Si4Ge5Sn2C (Cm), volume per atom. Want 20.97 Å³, within 0.08 Å³. Will scan pressure. PBE calculations in VASP. The available settings are 0, 2, 4 and 6 GPa. Nothing in between can be run.

Started at 0 GPa. Result: 22.04 Å³. Value too high at this point. Pressure lowers the volume per atom, so we try 2 GPa next. The run gives 21.45 Å³. A line through the last two points hits the target near 3.6 GPa. Closest option is 4 GPa. Got 20.94 Å³. The result is within the tolerance. The search is finished after three runs.